Among 11 crystals of 5 elements, which one has a minimum direct gap close to 1.158 eV? We accept anything within 0.100 eV. Each run is a PBEsol calculation in SIESTA 5.4.2.

The table below lists the formation energy for each candidate. These values come from earlier calculations.

| candidate | structure | formation energy (eV/atom) |
|---|---|---|
| SnH5CI3N2 | Amm2 | −0.5446 |
| Sc2GaInSiO8 | Cm | −2.6881 |
| LaScTaNbO8 | P2 | −3.2804 |
| SrLaNbZnO6 | F-43m | −2.8870 |
| Li4Ti2SiSnO10 | P-4m2 | −2.5185 |
| ZrZnCu2Se3S | P1 | −0.6059 |
| Cd4Hg2Te4SeS | C2 | −0.3118 |
| CaZrSnPbO6 | F-43m | −2.3979 |
| KCaHfNbO6 | F-43m | −3.0898 |
| K4AgAuSbAs | Cm | −0.4641 |
| ZrHfSiSnO8 | Pmmm | −2.7447 |

For crystals of 5 elements, a higher formation energy mostly goes with a smaller minimum direct gap. That is what earlier results show. So it guides which candidate we pick.

First up is CaZrSnPbO6, which gives 3.219 eV. That is too high. So we want a crystal whose formation energy is higher. We take Cd4Hg2Te4SeS, with a formation energy of −0.3118 eV/atom. It gives 0.155 eV. Below target. We go to ZrZnCu2Se3S, with its lower formation energy of −0.6059 eV/atom, and get 1.219 eV. This meets 1.158 eV within the tolerance. So the search has found its crystal.